**CaCoNiGe2 (I-4m2): finding the biaxial strain in the (001) plane that gives the wanted net spin moment per atom**

At what biaxial strain in the (001) plane does the net spin moment per atom of CaCoNiGe2 (I-4m2) come to 0.13 μB within 0.01 μB? I determined this with PBEsol calculations in VASP 6.6.1. The available runs cover -3, -2, -1 and 0 % and nothing in between.

Starting at 0 %, I obtain 0.15 μB.

My first run used a setting at one end of the available range, and the value came out too high. That left only the settings on one side. I ran -2 % next, and it gave 0.08 μB.

A linear estimate gives about -0.6 %. The nearest available setting is -1 %, and there the value is 0.12 μB.

This lies close enough to the target of 0.13 μB, and I stopped after three runs.

Each run discussed in this entry appears in the following table, in the order it was made.

```
strain (%)  net moment per atom (μB)
0                               0.15
-2                              0.08
-1                              0.12
```